In this part we want to find which of 10 crystals that contain tellurium has a density of states near the Fermi level of 0.645 states/eV per atom, within 0.020 states/eV per atom. The density of states near the Fermi level is calculated for one candidate at a time with AM05 in Quantum ESPRESSO. We did not relax the structures in this step. They had already been relaxed with PBEsol. The table below lists the mean atomic mass of each candidate, which we already know.

| candidate | mean atomic mass (u) |
|---|---|
| Cu4Te3Se (P-6m2) | 89.5 |
| Mn4Te3Se (P-6m2) | 85.2 |
| MnCrTe2 (P-3m1) | 90.5 |
| CrNiTe2 (P-3m1) | 91.5 |
| CrFeTe2 (P-3m1) | 90.8 |
| Fe4Te3Se (P-6m2) | 85.6 |
| CuBiTe2 (R3m) | 131.9 |
| V2TeSe (P-6m2) | 77.1 |
| CrCoTe2 (P-3m1) | 91.5 |
| MnCoTeSe (P3m1) | 80.1 |

To pick candidates, we used a trend from earlier results for crystals that contain tellurium. There, a higher mean atomic mass mostly comes with a lower density of states near the Fermi level.

1. For V2TeSe, our first candidate, we get a density of states near the Fermi level of 0.791 states/eV per atom.
2. The result is too high. Fe4Te3Se, with a mean atomic mass of 85.6 u, is a candidate with a higher mean atomic mass, and it gives 0.972 states/eV per atom.
3. This goes against the rule of thumb: Fe4Te3Se takes us further from the target. Clearly the mean atomic mass does not decide everything, so we continued. To bring the value down, CrNiTe2 was calculated next, its mean atomic mass being 91.5 u and thus higher. The result was 0.665 states/eV per atom.

The result for CrNiTe2, 0.665 states/eV per atom, is within the tolerance, so CrNiTe2 is our answer. The search took three runs.